Search over pressure for a target volume per atom in CuSiO3 (Pmn2_1)

Goal: find the pressure at which the volume per atom of CuSiO3 (Pmn2_1) reaches 11.034 Å³, within 0.030 Å³. We run LDA calculations in the unnamed plane-wave code. We can run the calculations only at 0, 0.5, 1, 1.5 and 2 GPa.

We start at 0 GPa and get 11.533 Å³. So far the value is too high, and pressure lowers the volume per atom. This points to 0.5 GPa as the next setting. It gives 11.339 Å³. The linear estimate from the last two runs points to 1.29 GPa. We run at 1.5 GPa, the closest setting we have, and get 11.043 Å³. That is within the tolerance. The search takes three runs in total.

Below, every run from this note appears in the order of execution.

```
pressure (GPa)  volume per atom (Å³)
0                             11.533
0.5                           11.339
1.5                           11.043
```